Which of 9 crystals of space group C2/m has a Young's modulus of 68 GPa, within 10 GPa? We calculate the Young's modulus for one candidate at a time with PET-OMAD-S in UPET 0.3.1.

For each candidate, earlier calculations supply the volume per atom, shown in the table that follows.

| candidate | volume per atom (Å³) |
|---|---|
| Al2InCu3O6 | 11.057 |
| Ti6C5N | 9.777 |
| CsK2La3S6 | 29.435 |
| Nb3CN2 | 10.727 |
| ZrHf2CN2 | 11.804 |
| Sc4AlN5 | 10.603 |
| Pb2SeS | 27.049 |
| ZrNbN2 | 11.047 |
| Sn6Te3Se2S | 28.089 |

Among crystals of space group C2/m, a larger volume per atom mostly goes with a lower Young's modulus, according to earlier results. The search uses this to choose among the candidates.

First, we calculate ZrNbN2 and obtain 358 GPa. Since the value is too high, the next choice is Pb2SeS, with a larger volume per atom of 27.049 Å³. The calculation returns 61 GPa. The search therefore ends with this crystal as the one sought.